Finding a match for a given minimum direct gap in crystals that contain aluminium

Search among 12 crystals that contain aluminium for a minimum direct gap of 0.76 eV, tolerance 0.10 eV. Method: PBE in SIESTA 5.4.2, one candidate per run.

Known mean atomic mass for all candidates:

| candidate | mean atomic mass (u) |
|---|---|
| Y2ScAlN4 (I4/mmm) | 38.2 |
| ScAl2GaO6 (R3) | 26.5 |
| ZrAl2PbO6 (R32) | 44.8 |
| SrTiAl2O6 (P-3m1) | 28.5 |
| Al2GaN3 (Cm) | 27.6 |
| Al3In2As3P2 (R3m) | 59.7 |
| Al3NO3 (R-3m) | 20.4 |
| AlB2SbP2 (P3m1) | 38.7 |
| Al3Ga2As5 (Imm2) | 59.5 |
| YAl2N3 (Cm) | 30.8 |
| Al2O3 (C2/m) | 20.4 |
| Nb3Al3N8 (P-6) | 33.7 |

Guide for the choice: among crystals that contain aluminium, a higher mean atomic mass has mostly come with a smaller minimum direct gap in earlier results. First candidate: Al3Ga2As5. Its minimum direct gap is 1.22 eV. Too high. We choose Al3In2As3P2, with a higher mean atomic mass of 59.7 u. It gives 0.81 eV. That matches the target of 0.76 eV. This is the crystal sought.